### Selecting crystals of space group R3m by their mean nearest-neighbour distance: a worked example

Goal: among 11 crystals of space group R3m, find one whose mean nearest-neighbour distance is 1.76 Å within 0.05 Å. Method: WC calculations in Quantum ESPRESSO 7.5, one candidate after another. We already know the mean atomic mass of each candidate. These values are listed here.

| candidate | mean atomic mass (u) |
|---|---|
| BaSrIN | 91.5 |
| SrTiO3 | 36.7 |
| MgSnN2 | 42.8 |
| BaSrNCl | 68.6 |
| NaAgBrF | 57.4 |
| AgNO3 | 34.0 |
| AgPO3 | 37.4 |
| AgAsO3 | 46.2 |
| NaAgIBr | 84.4 |
| B2SbN | 39.3 |
| Hf2GeSn | 137.1 |

Earlier results for crystals of space group R3m show that those with a higher mean atomic mass mostly have a larger mean nearest-neighbour distance. This rule guides the choice of the next candidate.

The first calculation is for AgNO3 and gives 1.53 Å. The result is below the target. The next choice is a crystal with a higher mean atomic mass: MgSnN2, at 42.8 u. It gives 2.05 Å. Linear estimate: a mean atomic mass of about 37.9 u. Nearest candidate left: AgPO3, with 37.4 u. Result: 1.69 Å. This is too low, so the next candidate should have a higher mean atomic mass. We take B2SbN, whose mean atomic mass is 39.3 u. It gives 1.77 Å. This result is within the tolerance, so this is the crystal being sought.